# Tuning the volume per atom of In3Ag2 (C2/m) by pressure

The aim is to find the pressure that brings the volume per atom of In3Ag2 (C2/m) to 21.140 Å³, within 0.040 Å³. Each run is an r2SCAN calculation in the unnamed plane-wave code. For reference, the available settings are 0, 0.5, 1 and 2 GPa, and no others.

At 0 GPa, the first calculation yields 21.845 Å³. A value that is too high calls for a change of setting, and pressure lowers the volume per atom. The next choice is 0.5 GPa, with a result of 21.655 Å³.

A straight line through the last two runs reaches the target at about 1.86 GPa. The nearest available setting is 2 GPa, which gives 21.118 Å³. This lies within the tolerance, so the search ends after three runs.